At what biaxial strain in the (0001) plane does the density of ZnO (wurtzite) come to 5.36 g/cm³, within a tolerance of 0.01 g/cm³? This is settled by calculations at the PBE level in VASP 6.6.1. Calculations are, however, available only at 0, +0.75, +1.5 and +2.25 %, so the answer must be drawn from these settings alone.

The calculation at 0 % returns 5.44 g/cm³. Because stretching a crystal usually lowers its density, a value that is too high indicates which side of the range to explore. The next run, at +1.5 %, yields 5.36 g/cm³. With the target met to within the tolerance, nothing further is required.